Goal: find the share of Se replaced by S at which the lattice parameter a of HgSe (wurtzite) reaches 4.264 Å, within 0.009 Å. We run PBEsol calculations in GPAW. The setup allows runs at 0, 25, 50, 75 and 100 % and at no other settings.

The run at 100 % gives 4.173 Å.

Since the first run already uses an extreme setting and its value is too low, the search can only move one way. 75 % is next and gives 4.214 Å.

The linear estimate from the last two runs points to 45 %. We run at 50 %, the closest setting we have, and get 4.258 Å.

The result falls within the tolerance, and the search ends.

The following table collects the runs above in chronological order.

| share replaced (%) | a (Å) |
|---|---|
| 100 | 4.173 |
| 75 | 4.214 |
| 50 | 4.258 |